The question is at which share of Sn replaced by Si the density of Sn (I4_1/amd) reaches 4.509 g/cm³, within 0.200 g/cm³. Calculations with rSCAN in GPAW 26.7.0 answer it. The permitted settings are 0, 25, 50, 75 and 100 %. Runs at other settings are not possible.

Run one is at 50 %. It gives 5.687 g/cm³. The result is too high. A second point is needed to find the direction. At 25 % the value is 6.478 g/cm³. The step led away from the target. The next run is at 75 %. It gives 4.570 g/cm³. This value counts as a match for the target of 4.509 g/cm³. The search ends here.